Search for the biaxial strain in its plane that brings the ionisation energy of GaSBr (single layer) to 6.244 eV, within 0.010 eV. The values are calculated with PBEsol in VASP 6.6.1. The calculations can be done at -0.5, 0, +0.5 and +1 % and at no other setting.

The first run is at 0 %. It gives 6.280 eV.

The result exceeds the target. To find the direction, a second run is made at −0.5 %. Result: 6.212 eV. No setting reaches 6.244 eV within the tolerance. The two neighbouring settings −0.5 % and 0 % give results on either side of it. Of these, −0.5 % is closer, with 6.212 eV. Drawing a straight line between the results gives roughly −0.26 %.